A wanted density among crystals of space group Pmm2

Task: among 11 crystals of space group Pmm2, find one with a density of 15.019 g/cm³, within 0.300 g/cm³. I compute one candidate at a time, using RPBE in VASP. Known mean atomic mass for all candidates:

```
candidate     mean atomic mass (u)
TaNbN2                        75.5
AlInAsP                       61.9
Mg2CdHgSe4                    84.7
TiTaAl4Ni2                    56.8
TaCrN2                        65.2
TaWN2                         98.2
TaMoN2                        76.2
TaVN2                         65.0
ZrTi2VSi2Ge2                  54.9
BaSrZr2O6                     50.3
Al4As3P                       45.5
```

I rely on a trend seen in earlier results for crystals of space group Pmm2: a higher mean atomic mass usually means a higher density. I start with TiTaAl4Ni2. Its density comes out at 6.304 g/cm³. That is below the target. Next is Mg2CdHgSe4, with a higher mean atomic mass of 84.7 u. Result: 4.747 g/cm³. The result for Mg2CdHgSe4 moved away from the target, against the rule of thumb. So the mean atomic mass is not all that counts. I continue. To raise the result, a crystal with a higher mean atomic mass is required, and TaWN2, with 98.2 u, is selected. It gives 15.183 g/cm³. This crystal fits, which ends the search.